Using PBEsol in VASP 6.6.1, the volume per atom of ScAlN2 (P4/mmm) is calculated at several values of the biaxial strain in the (100) plane until it comes to 10.331 Å³, within 0.040 Å³. Possible runs are restricted to the settings -2.4, -1.2, 0, +1.2 and +2.4 %.

Starting at −2.4 %, the value comes out as 9.579 Å³. So far the result is too low. From physics we know that stretching a crystal usually gives it more volume. Following that, the next run is at −1.2 %, which gives 9.761 Å³. The linear estimate from the last two runs is about +2.6 %. The nearest setting that can be used is +2.4 %. It gives 10.340 Å³. That is close enough to the target 10.331 Å³, and the search ends after three runs.